The question: at which biaxial strain in the (001) plane does the band gap of Zn3Te2Se (Cmc2_1) reach 0.73 eV, within 0.01 eV? We answer it with PBE calculations in VASP. The available settings are 0, +1.5, +3 and +4.5 %. No other values can be run.

At 0 %, the first run gives 0.95 eV. The first run used the setting at one end of the range, and its value came out too high. Only settings on one side remain, so +3 % is next. It gives 0.84 eV. The direction is right, so we keep going. At +4.5 %, the result is 0.73 eV. This meets the target of 0.73 eV. The search took three runs.